## Control of the volume per atom of SnO2 (rutile) by the uniaxial strain along z

We ask at which uniaxial strain along z the volume per atom of SnO2 (rutile) reaches 12.11 Å³ within 0.02 Å³, and answer this with PBEsol calculations in the unnamed plane-wave code. We compute this quantity only at -3, -2.4, -1.8, -1.2, -0.6 and 0 %.

The first run, at 0 %, gives 12.17 Å³.

The value so far is too high. Since stretching a crystal usually gives it more volume, the next run uses -0.6 %, which gives 12.10 Å³.

This run satisfies the tolerance and completes the search.